Search for Ge2N2O (Cmc2_1): at what biaxial strain in the (001) plane is the minimum direct gap equal to 2.952 eV, within 0.010 eV? Each run is a PBE calculation in VASP. Relaxation of the structures was done earlier, with PBEsol. Runs are available only at -0.5, 0, +0.5 and +1 %.

First run: +1 %, giving 2.793 eV.

The first run used the setting at the end of the range, and its value was too low. Only settings on one side remain. The next run uses 0 % and gives 2.954 eV.

This is within the tolerance. The search ends.

An interpolation between the runs puts exactly 2.952 eV at about +0.012 %.